The strain along [111] under uniaxial stress at which the volume per atom of Ge (diamond) equals 22.98 Å³, to within 0.04 Å³, is found by calculations in LAMMPS with Tersoff. Runs can be carried out at -2.4, -1.2, 0, +1.2 and +2.4 % and at no other setting.

First run: -2.4 %, result 22.26 Å³. The current result is too low. It is known that stretching a crystal usually gives it more volume. The search therefore moves to -1.2 %, which yields 22.44 Å³. From the last two runs, a straight line puts the target near +2.4 %. Taking the closest setting, +2.4 %, gives 23.00 Å³. The deviation from the target 22.98 Å³ is within the tolerance. The search ends here.